Matching a target maximum zone-centre phonon frequency without LO shift within a set of crystals of space group P4/mmm

For 13 crystals of space group P4/mmm, the maximum zone-centre phonon frequency without LO shift is computed candidate by candidate with PET-OMat-S in UPET 0.3.1 until one reaches 640.77 cm⁻¹ within 20.00 cm⁻¹.

Earlier calculations give the mean nearest-neighbour distance of each candidate:

| candidate | mean nearest-neighbour distance (Å) |
|---|---|
| Fe4Co3Pd | 2.4671 |
| ZnCoSn2S4 | 2.3730 |
| Ta2VMo3 | 2.7401 |
| MgCoO2 | 1.9882 |
| LaGa5Pt | 2.7697 |
| MnNi5Pt6 | 2.6315 |
| Y2Ga8Cu | 2.7889 |
| Fe5Co4Ni | 2.4575 |
| Ti3Ni2Mo | 2.6314 |
| TiAlBi2O6 | 2.0706 |
| ZrTiN2 | 2.2214 |
| Al6CuPt | 2.7444 |
| NbCo2Rh | 2.6350 |

Earlier results for crystals of space group P4/mmm show that a larger mean nearest-neighbour distance mostly accompanies a lower maximum zone-centre phonon frequency without LO shift. This trend guides the choice of candidates. Starting with Ti3Ni2Mo, the maximum zone-centre phonon frequency without LO shift is 287.35 cm⁻¹. The value falls short of the target. TiAlBi2O6, whose mean nearest-neighbour distance is smaller at 2.0706 Å, is calculated next. It gives 645.40 cm⁻¹. TiAlBi2O6 meets the target with 645.40 cm⁻¹ (target 640.77 cm⁻¹), after two runs.